Search over pressure for a set lattice parameter c in Sr2RhO4 (I4/mmm)

Calculations with PET-OMat-S, run in UPET 0.3.1, are used to find the pressure at which Sr2RhO4 (I4/mmm) has a lattice parameter c of 12.3292 Å to within 0.0200 Å. Only the following settings can be calculated: 0, 5, 10 and 15 GPa.

First run: 12.7224 Å at 0 GPa. 10 GPa is chosen next because the value is too high and pressure usually shortens the lattice parameters. It gives 12.4382 Å. A linear estimate from the last two runs puts the target near 13.8 GPa. The closest setting available, 15 GPa, gives 12.3214 Å. That meets the target of 12.3292 Å within the tolerance, and the search stops after three runs.